# Search over strain along [100] under uniaxial stress for a target density of SiGe7 (P-4m2)

At which strain along [100] under uniaxial stress does the density of SiGe7 (P-4m2) come to 4.963 g/cm³? The tolerance is 0.004 g/cm³. Runs are done with LDA in VASP 6.6.1. The choice is limited to -1, 0, +1 and +2 %. Runs at other settings are not possible.

The first run is at 0 %. It gives 5.018 g/cm³. Current value: too high. Since stretching a crystal usually lowers its density, the search moves toward +2 %. The run at +2 % gives 4.960 g/cm³. The target was 4.963 g/cm³. This result is within the tolerance. No further runs are needed.